To find a crystal among 13 crystals of space group R-3m whose mean nearest-neighbour distance equals 2.017 Å within 0.050 Å, we calculated the mean nearest-neighbour distance candidate by candidate using MS2 in VASP. As a guide to the search, the table below lists the mean atomic mass of each candidate, which is already known.

| candidate | mean atomic mass (u) |
|---|---|
| LiAlO2 | 16 |
| CaP2C | 29 |
| CsBiS2 | 102 |
| AgRu | 104 |
| CsLuS2 | 93 |
| GaAgO2 | 52 |
| MgAl | 26 |
| B6As | 20 |
| CuBiF4 | 58 |
| Ta2Nb3N5 | 71 |
| SiGe | 50 |
| CaCN2 | 20 |
| Cs2O | 94 |

Since earlier results for crystals of space group R-3m show that a larger mean nearest-neighbour distance is mostly found where the mean atomic mass is higher, the search was directed accordingly.

The initial calculation, for CaCN2, gives 1.538 Å. As the value lies below the target, the search continued with SiGe, which has a higher mean atomic mass of 50 u and gives 2.394 Å. A straight line through the last two results puts the target at a mean atomic mass of about 37 u. Of the candidates left, CaP2C comes nearest, with 29 u. It gives 1.968 Å. This crystal is therefore the one sought, and the search ended after three runs.